The task is to find the pressure that gives AlNi (CsCl type) a Fermi velocity of 7.45 ×10⁵ m/s. The result may differ from the target by 0.01 ×10⁵ m/s. Each run uses PBE in Quantum ESPRESSO 7.5. Calculations are available only at 0, 2, 4 and 8 GPa.

We begin with a run at 4 GPa. This gives 7.37 ×10⁵ m/s. The result is below the target. A single run gives no direction. So a second run follows at 0 GPa, and it gives 7.27 ×10⁵ m/s. A straight line through the two latest runs suggests about 7.2 GPa. The run is made at 8 GPa, the closest available setting. It gives 7.45 ×10⁵ m/s. This is within the tolerance of the target. The search stops here.